Our aim was to tune the strain along [11-20] under uniaxial stress until the transverse strain of K2SnAs2S6 (P-3) came within 0.040 % of -0.184 %. All runs were done in UPET 0.3.1 with PET-OMat-S. Only the settings -1.5, -0.75, +0.75 and +1.5 % were possible for the runs.

The run at +1.5 % comes out at -0.390 %.

Since a crystal that is stretched in one direction usually shrinks across it and our value was too low, it made sense to try -0.75 % next. That run gave 0.203 %.

Following a straight line through the two latest points, the target should be at roughly +0.72 %. At +0.75 %, the closest setting available, we get -0.196 %.

That is within the tolerance, so the search stops here.

The table below lists all the runs described above, in the order in which they were made.

```
strain (%),transverse strain (%)
1.5,-0.390
-0.75,0.203
0.75,-0.196
```